Among 9 crystals that contain gold, we look for a shear modulus of 31.6 GPa within 0.7 GPa, running MACE-MPA-0 calculations in MACE 0.3.16 for one candidate at a time.

The table shows the volume per atom of every candidate, taken from earlier calculations.

```
candidate           volume per atom (Å³)
Be4CdAu3 (R3)                      13.29
Ni2AuSn (P4_2/mmc)                 14.86
GaAuGeTe2Se2 (C2)                  28.93
Y2Ti4AgAuO12 (Pm)                  12.20
InNiAuSn (P3m1)                    20.36
Au10SnBi (C2)                      19.54
Mg2ZnAu3 (R-3m)                    18.75
LaTaCoAu (Amm2)                    20.89
FeAu7 (Fm-3m)                      17.60
```

The choice follows a trend from earlier results for crystals that contain gold: where the volume per atom is larger, the shear modulus is mostly lower.

Our first calculation, for FeAu7, yields a shear modulus of 19.9 GPa. To bring the value up, we take Y2Ti4AgAuO12, a crystal with a smaller volume per atom of 12.20 Å³. The result is 30.9 GPa. With this result the crystal matches 31.6 GPa, and the search stops after two runs.